**AlN (wurtzite): matching a target volume per atom by adjusting the strain along [11-20] under uniaxial stress**

We want to find the strain along [11-20] under uniaxial stress that brings the volume per atom of AlN (wurtzite) to 10.387 Å³, give or take 0.007 Å³, using PBE+D3(BJ) in SIESTA 5.4.2. Runs can be done at -2.4, -1.6, -0.8 and 0 %, but not at any setting in between or beyond.

A first calculation at 0 % yields 10.473 Å³. The value we have is too high, and we know that stretching a crystal usually gives it more volume. That points us to -0.8 %. This run gives 10.430 Å³. A linear estimate from the last two runs points to about -1.60 %. We use -1.6 %, the nearest setting we can run, and obtain 10.385 Å³. This result is close enough, so no further runs are needed.